The aim here is to find the strain along [100] under uniaxial stress at which the minimum direct gap of Li4BrCl3 (Cmmm) reaches 5.48 eV, within 0.01 eV. Calculations with PBE in VASP provide the answer. Because runs can only be performed at -3, -2, -1 and 0 %, the question comes down to choosing among these settings.

At -3 %, the opening run comes out at 5.59 eV. The search began at the edge of the range, where the result turned out too high. That narrowed the options to settings on one side only, and the following run, with -1 %, gives 5.48 eV. With that, the target of 5.48 eV is met within the tolerance, and two runs turned out to be enough.